Which of 15 crystals that contain aluminium has a minimum direct gap of 3.1 eV, within 0.1 eV? Candidates are calculated one at a time with r2SCAN using VASP. Previously calculated values of the volume per atom are shown below. Each row is one candidate.

```
candidate,structure,volume per atom (Å³)
LuTa2AlO8,P2,11.22
LaAl2BiO6,Fm-3m,10.72
La2LuAlO6,P-6m2,14.89
KAlTeS,Pmm2,32.17
AlIn5As5P,Pm,26.98
AlIn2As3,P3m1,26.51
Al2PN,Pmn2_1,14.62
Al4SeC2S,I-4,15.79
AlIn3Cu4O8,P2/m,12.76
YAlIn2N4,I-4,14.71
YSc2AlN4,Cm,11.63
TaAlPb2O6,P4/mmm,12.24
Sc2AlIn3N6,Fmmm,11.65
LuAl2BiO6,Fm-3m,10.14
Al5SbAs5P,Cm,23.59
```

The choice of candidate relies on earlier results for crystals that contain aluminium. In those results, the minimum direct gap is mostly smaller where the volume per atom is larger. Candidate one is Al4SeC2S. Its calculated minimum direct gap is 1.9 eV. The value falls short of the target. The search moves to a smaller volume per atom. LaAl2BiO6 has 10.72 Å³ and gives 2.7 eV. This is too low. So a crystal with a smaller volume per atom is next: LuAl2BiO6, with 10.14 Å³. It gives 3.1 eV. This crystal is the one that was searched for.